The task is to find, among 11 crystals of the Cu3Au type, a crystal with a density of 4.21 g/cm³, to within 0.50 g/cm³, calculating one candidate at a time with PBE in the unnamed plane-wave code. Each candidate's mean atomic mass is already available, as listed here:

| candidate | mean atomic mass (u) |
|---|---|
| CsBi3 | 190.0 |
| ZnS3 | 40.4 |
| Hf3H | 134.1 |
| GaP3 | 40.7 |
| Al3Os | 67.8 |
| Sn3As | 107.8 |
| Os3Cl | 151.5 |
| BaW3 | 172.2 |
| Cs3In | 128.4 |
| Cs3Cu | 115.6 |
| Bi3H | 157.0 |

What guides the choice is a trend in earlier results for crystals of the Cu3Au type: where the mean atomic mass is higher, the density is mostly higher too. We start with CsBi3, and its density comes out as 8.74 g/cm³. We're above the target, so we pick Hf3H, whose mean atomic mass of 134.1 u is lower. That gives 11.74 g/cm³. Contrary to the rule of thumb, Hf3H ends up further from the target. Clearly more than the mean atomic mass matters, but the search continues. We're above the target, so we pick GaP3, whose mean atomic mass of 40.7 u is lower. That gives 4.24 g/cm³. That settles it: this crystal is the one we were looking for.